# Search over pressure for a chosen lattice parameter c in HfTiO4 (R-3m)

The aim is to find the pressure at which the lattice parameter c of HfTiO4 (R-3m) reaches 16.65 Å, to within 0.02 Å. The lattice parameter c is calculated with PBEsol in VASP 6.6.1. Calculations are available only at the following settings: 0, 5, 10, 15 and 20 GPa.

The first setting tried is 20 GPa, and the value there is 16.41 Å. It is known that pressure usually shortens the lattice parameters. With the current value too low, the next run therefore uses 10 GPa and returns 16.59 Å. The last two runs, joined by a straight line, point to about 6.7 GPa. The nearest setting that can be used is 5 GPa, giving 16.69 Å. Between the adjacent settings 5 GPa and 10 GPa the result passes through the target of 16.65 Å, but neither value is within the tolerance, so no setting is found. Of the two, 5 GPa comes closest, at 16.69 Å. By linear interpolation the target corresponds to approximately 7.0 GPa.

The table below lists every run described above, in the order in which it was carried out.

| pressure (GPa) | c (Å) |
|---|---|
| 20 | 16.41 |
| 10 | 16.59 |
| 5 | 16.69 |